### Finding the number of layers that gives MoS2 (R3m) a chosen band gap

For MoS2 (R3m), we want the number of layers that gives a band gap of 1.80 eV within 0.05 eV. Calculations with PBEsol in CP2K 2026.2 settle this. Before these calculations, all structures had been relaxed with PBE+D3(BJ). Only the settings 1, 2, 3 and 4 layers are available for runs.

Our first run is at 3 layers. It yields 0.94 eV.

The result lies too low. A single run shows no direction, so we add one at 1 layer, giving 1.81 eV. This is within the tolerance, so the search ends here.